The aim here is a mean nearest-neighbour distance of 2.5405 Å for TaNbAsP (Imm2), accurate to 0.0010 Å, and the setting to vary is the biaxial strain in the (001) plane. All runs use PET-OMAD-S in UPET 0.3.1. We should keep in mind that runs can only be made at the following settings: 0, +0.8, +1.6 and +2.4 %.

At 0 %, the starting point, the result is 2.5360 Å. The value so far is too low. Since stretching a crystal usually moves its atoms apart, the next setting should lie on the side this indicates, and so we take +0.8 %, which gives 2.5433 Å. No setting delivers a result within the tolerance. The target of 2.5405 Å is bracketed by the adjacent settings 0 % and +0.8 %, but neither one is close enough. We therefore report +0.8 %, with 2.5433 Å, as the nearest, and note that a linear estimate puts the target at about +0.49 %.